Searching crystals that contain niobium for a chosen maximum zone-centre phonon frequency without LO shift

There are 14 crystals that contain niobium to choose from. We want one whose maximum zone-centre phonon frequency without LO shift is 1244.95 cm⁻¹, to within 20.00 cm⁻¹. The maximum zone-centre phonon frequency without LO shift is calculated for each candidate in turn, with MACE at the MACE-MPA-0 level.

The volume per atom of every candidate is already known from earlier calculations. Here they are.

| candidate | volume per atom (Å³) |
|---|---|
| NbPt2 (I4/mmm) | 16.718 |
| KNbO3 (P4mm) | 13.741 |
| TaNb3N4 (Pmmm) | 11.132 |
| La3Y3TaNbSe14 (P1) | 26.977 |
| ZrNbCrN3 (Imm2) | 10.740 |
| Sr2NbRuO6 (C2/m) | 13.066 |
| Sr3TiNb2O9 (P-3m1) | 13.169 |
| TaNb2Re (P2/m) | 17.202 |
| NbGaO4 (P2_1/c) | 10.318 |
| Nb2W2Si7Ge (Pm) | 14.170 |
| RbLiNb2S6 (R32) | 21.957 |
| Ti3NbCo8 (R3m) | 12.576 |
| TaNbH2O6 (R-3) | 9.290 |
| LiTaNbAgO6 (R3) | 12.040 |

In earlier results for crystals that contain niobium, candidates whose volume per atom is larger mostly have a maximum zone-centre phonon frequency without LO shift that is lower. We rely on this when choosing.

1. Candidate 1 is La3Y3TaNbSe14. It gives 246.76 cm⁻¹.
2. Since the value is too low, we look for a smaller volume per atom. NbGaO4 has 10.318 Å³. It gives 723.88 cm⁻¹.
3. Below target. The next choice is TaNbH2O6, with a smaller volume per atom of 9.290 Å³. Its result is 1250.47 cm⁻¹.

This crystal matches the target within the tolerance. The search is done.